### A search among crystals with the fluorite structure for a chosen volume per atom

Calculations in VASP with SCAN give the volume per atom of one candidate at a time. The search covers 14 crystals with the fluorite structure. The target is 19.689 Å³, within 0.600 Å³.

The table lists the known mean atomic mass of each candidate:

| candidate | mean atomic mass (u) |
|---|---|
| NiSi2 | 38 |
| SbO2 | 51 |
| HfSe2 | 112 |
| SiO2 | 20 |
| CdH2 | 38 |
| CoSi2 | 38 |
| BaF2 | 58 |
| CaCl2 | 37 |
| CoCu2 | 62 |
| HgF2 | 80 |
| TiH2 | 17 |
| HfS2 | 81 |
| CoGe2 | 68 |
| RuSi2 | 52 |

Earlier results for crystals with the fluorite structure show a trend. Those with a higher mean atomic mass mostly have a larger volume per atom. This guides the choice.

We start with RuSi2. The result is 14.779 Å³. Too low. We move to a higher mean atomic mass and pick HfS2 (81 u). The result is 19.675 Å³. That is close enough to 19.689 Å³. The search ends after two runs.